The aim here is to identify, among 11 films with (001) faces, a crystal whose ionisation energy equals 3.777 eV within 0.200 eV. Candidates are calculated one after another with LAK in VASP 6.6.1. Prior to these calculations, all structures were relaxed with PBE. The band gap of each candidate is known from earlier calculations and is listed below.

| candidate | crystal structure | film | band gap (eV) |
|---|---|---|---|
| NiWO4(001) | P2/c | 7.4 Å | 1.857 |
| ZnSn2O5(001) | Cmcm | 15.6 Å | 1.183 |
| TlCl(001) | rock salt | 16.3 Å | 3.060 |
| Ca3Pb2Br10(001) | – | 11 Å, Pb at the surface | 3.441 |
| Ge(001) | diamond | 17.3 Å, H-capped | 1.063 |
| LuNbO4(001) | P2_1 | 16.0 Å | 2.885 |
| Y2Sc3N5(001) | – | 11 Å, Y at the surface | 0.616 |
| SiO2(001) | P4_12_12 | 8.9 Å | 3.987 |
| SrO(001) | rock salt | 13.0 Å | 2.742 |
| Sc3In2N5(001) | – | 11 Å, In at the surface | 0.857 |
| ScN(001) | rock salt | 20.3 Å | 0.475 |

In earlier results for films with (001) faces, the band gap and the ionisation energy mostly rise together, those with a larger band gap having a higher ionisation energy. This serves as a guide to the choice. The first candidate is NiWO4(001), for which the ionisation energy comes out as 7.938 eV. Since the value exceeds the target, the next candidate should have a smaller band gap. The choice falls on ScN(001) (0.475 eV), which gives 3.869 eV. This crystal thus satisfies the criterion, and the search ends here.